Finding the share of Sc replaced by Pb that gives ScSe (rock salt) a chosen density

We want to know at which share of Sc replaced by Pb the density of ScSe (rock salt) reaches 6.2 g/cm³, within 0.2 g/cm³. We answer this with PBEsol calculations in VASP. Runs are available at 0, 25, 50, 75 and 100 % and at no other settings.

The first run, at 75 %, gives 7.7 g/cm³. This is too high. With a single run we cannot tell which direction to move, so a second run is made at 25 %. It gives 6.2 g/cm³. That is within the tolerance, and the search stops here, after two runs in total.